The task was to identify which of 9 sheets that contain tellurium has an ionisation energy of 5.414 eV within 0.020 eV. The ionisation energy was computed successively for individual candidates with WC in Quantum ESPRESSO. All structures used here were relaxed beforehand with PBE.

The following table gives the band gap of the candidates, taken from earlier calculations.

```
candidate      band gap (eV)
PtTe2                   0.74
GeTe                    0.82
Bi3SbTe3Se3             0.45
ScBiSb2Te4Se2           0.87
SbAsTe2Se               0.66
BiSbTe3                 0.73
Bi3AsTe3Se3             0.58
BiSbTe2Se               0.67
Sc4Te3Se3               0.66
```

Among sheets that contain tellurium, a larger band gap has mostly been found together with a lower ionisation energy in earlier results, and the selection of candidates was guided accordingly. The calculation for BiSbTe3, taken first, gives 5.256 eV. Since the result is too low, BiSbTe2Se, whose band gap is smaller at 0.67 eV, was calculated next, giving 5.239 eV. Contrary to the rule of thumb, the result for BiSbTe2Se moved away from the target, indicating that the band gap is not the only factor. Since the result is too low, Bi3AsTe3Se3, whose band gap is smaller at 0.58 eV, was calculated next, giving 5.432 eV. This agrees with the target of 5.414 eV within the tolerance, so this crystal is the one sought, identified after three runs.